The question is which biaxial strain in the (110) plane brings the minimum direct gap of La2PbS4 (I-42d) to 4.070 eV, within 0.004 eV. Runs with PBE0@PBE in GPAW 26.7.0 are used to find it. The crystal structures had been relaxed with PBEsol before these calculations. The available runs cover the settings -2.4, -1.6, -0.8 and 0 %. No other setting can be run.

A first calculation is made at 0 %. It yields 4.088 eV.
The first run was made at an extreme setting. Its result was too high. This left only the settings on one side as candidates. The next choice was -0.8 %, which gave 4.069 eV.
This result lies within the tolerance, so the search ends here.